For HfTiCN (P4/mmm), we want to find the biaxial strain in the (100) plane at which the Fermi velocity comes to 6.489 ×10⁵ m/s, within 0.010 ×10⁵ m/s. We answer this with calculations using PBE in SIESTA 5.4.2. Only the following settings are open to us for calculations: -2.4, -1.6, -0.8 and 0 %. Any answer must come from one of these.

We begin at 0 %. This first run gives 6.405 ×10⁵ m/s.

A value that is too low at an extreme setting narrows the search a good deal: only the settings on one side are left. Following this, we move on to -1.6 %. The calculation gives 6.560 ×10⁵ m/s.

The last two runs define a straight line, and that line reaches the target near -0.87 %. The closest setting on offer is -0.8 %. It gives 6.493 ×10⁵ m/s.

We have reached 6.489 ×10⁵ m/s within the tolerance, and the search ends here.